Among 14 crystals of four elements, the one with a Debye temperature of 556.68 K, within 20.00 K, was sought by calculating one candidate after another with SevenNet-0 in SevenNet. Previous calculations supply the volume per atom for all candidates, listed in the table that follows.

| candidate | structure | volume per atom (Å³) |
|---|---|---|
| Ti2TaVO8 | P1 | 11.2 |
| LiGaSn2O6 | R3 | 11.4 |
| VFeCoNi | Pmmm | 11.3 |
| MgSiSnO5 | Amm2 | 11.6 |
| Cs2LiLaI6 | Fm-3m | 46.4 |
| CdPbSeS | R3m | 25.2 |
| MgZnSn4O10 | Amm2 | 13.6 |
| ScZnGaO4 | Imma | 11.6 |
| Ba2ZrSnO6 | P4/mmm | 15.1 |
| Li3AlGa2O6 | C2/m | 8.9 |
| Li2ZnSnS4 | I-4 | 21.9 |
| Ca4BiSbO | Cmcm | 26.6 |
| Sc8AlGaN10 | P-1 | 11.0 |
| ZrTiZn2O6 | R3 | 11.8 |

Since earlier results for crystals of four elements mostly pair a larger volume per atom with a lower Debye temperature, candidates were chosen with this in mind. The first calculation, for CdPbSeS, gives a Debye temperature of 176.14 K. The value is too low, which points to a crystal with a smaller volume per atom, and Li3AlGa2O6, whose volume per atom is 8.9 Å³, yields 621.26 K. The two most recent results, joined by a straight line, point to a volume per atom near 11.3 Å³, and VFeCoNi, with 11.3 Å³ the closest of those left, gives 344.18 K. A linear estimate based on the last two results suggests a volume per atom of about 9.5 Å³. The nearest remaining candidate is Sc8AlGaN10, at 11.0 Å³, with a result of 734.16 K. Since the result lies above the target, the next candidate has a larger volume per atom. It is Ti2TaVO8, at 11.2 Å³, and it gives 549.12 K. This is the crystal the search was looking for, so no further candidates were examined.